The task is to find the biaxial strain in the (001) plane at which Si5C (P2/m) has a volume per atom of 16.11 Å³, within 0.03 Å³. I use PET-OMAD-S calculations in UPET 0.3.1 for it. I can run the calculations at -2.25, -1.5, -0.75 and 0 % and at no other settings.

The first run, at 0 %, gives 16.30 Å³. The value so far is too high. Since stretching a crystal usually gives it more volume, I move to −0.75 %, which gives 16.11 Å³. That result is close enough to 16.11 Å³, and the search ends after two runs.